A value of the biaxial strain in the (0001) plane is sought for which YAl2InN4 (P3m1) has a minimum optical phonon frequency of 44.29 cm⁻¹, within 2.00 cm⁻¹. The minimum optical phonon frequency is calculated with PBEsol using VASP 6.6.1. The available settings are restricted to -3, -1.5, 0, +1.5 and +3 %.

A first calculation is made at 0 %, with the result 52.33 cm⁻¹. The value is above the target, and the direction of change is not yet known, so +3 % is tried next. It gives 64.92 cm⁻¹. From a straight line through the two latest points, the target is expected at about −1.9 %. A run at −1.5 %, the nearest possible setting, gives 43.00 cm⁻¹. The target of 44.29 cm⁻¹ is thus reached within the tolerance, and the search ends here.

The calculations referred to above are collected in the table that follows, listed in sequence.

```
strain (%),min. optical phonon at Γ (cm⁻¹)
0,52.33
3,64.92
-1.5,43.00
```